# Finding the pressure that gives LiCrS2 (C2/m) a target band gap

For LiCrS2 (C2/m), I searched for the pressure that brings the band gap to 0.657 eV ± 0.010 eV. All runs used PBEsol in GPAW. My runs are restricted to a fixed set of settings, namely 0, 1.5, 3 and 6 GPa.

Starting point: 0 GPa, result 0.810 eV.

Because the first result was too high at the extreme setting, only one side of the range is left to search. I took 3 GPa next and obtained 0.662 eV. The result lies within the tolerance of the target, so no further runs are needed.